Finding the biaxial strain in the (11-20) plane that gives Mg2GeSnO6 (R3) a chosen strain normal to the plane

The aim is to find the biaxial strain in the (11-20) plane at which Mg2GeSnO6 (R3) has a strain normal to the plane of 1.4 %, to within 0.1 %. Each trial setting is calculated with PBE using VASP. Runs are available at -2, -1, +1 and +2 % and at no other settings.

We begin at -1 % and obtain 0.7 %. The value obtained so far is too low. Since a crystal that is stretched in a plane usually gets thinner across it, the next run uses -2 %, which gives 1.4 %. That is within the tolerance, and the search stops here, after two runs in total.